Here we search for one setting. What pressure brings the shear modulus of Al (fcc) to 55 GPa? We accept any result within 1 GPa. The runs use VASP 6.6.1 with PBEsol. Keep in mind that we cannot pick any setting we like. Runs exist for 0, 2.5, 5 and 10 GPa and nothing else.

We start at 0 GPa. The result is 36 GPa. The first run sat at the edge of the available settings. Its result was too low, so every remaining candidate lies on one side. We try 5 GPa and get 46 GPa.

Draw a straight line through the last two runs. It reaches the target at about 9.5 GPa. The nearest available setting is 10 GPa. It gives 55 GPa. The result lies within the tolerance. The search is over after three runs.